Matching a target maximum atomic spin moment among films that contain iron

The search covers 11 films that contain iron. The goal is a maximum atomic spin moment of 1.79 μB, within 0.10 μB. Each candidate is calculated in turn with LDA in VASP. The geometries come from an earlier relaxation with PBEsol.

The density of states near the Fermi level of each candidate is known from earlier calculations. The table lists it.

| candidate | crystal structure | film | DOS within 0.2 eV of the Fermi level (states/eV per atom) |
|---|---|---|---|
| FeB(001) | Pnma | 5.9 Å | 0.7 |
| Fe4Sn3Pb(10-11) | – | 8 Å, Pb at the surface | 1.1 |
| FeCoRu(010) | – | 8 Å, Ru at the surface | 1.5 |
| Mn2FeSn(100) | Ama2 | 4.2 Å | 1.3 |
| Fe2O3(0001) | R-3c | 6.6 Å | 1.0 |
| FeRh(110) | CsCl type | 6.3 Å | 1.1 |
| FeB4(010) | Pnnm | 7.9 Å | 0.4 |
| GaFe3(110) | Fm-3m | 8.0 Å | 1.0 |
| Fe3Sn(0001) | P6_3/mmc | 8.5 Å | 0.8 |
| FeNi3Si4(001) | – | 9 Å, Fe at the surface | 0.5 |
| FePd(10-10) | NiAs type | 9.3 Å | 0.9 |

The candidates are films that contain iron. In earlier results for such crystals, a higher density of states near the Fermi level mostly went with a larger maximum atomic spin moment. This rule guides the search.

The search starts with FeNi3Si4(001). The result is 0.38 μB. Since this falls short of the target, the search moves to a higher density of states near the Fermi level. FePd(10-10) has 0.9 states/eV per atom and gives 2.95 μB. By a straight line through the last two results, the target lies near a density of states near the Fermi level of 0.7 states/eV per atom. FeB(001) comes closest among the rest (0.7 states/eV per atom) and gives 1.80 μB. This is the crystal sought. The search took three runs.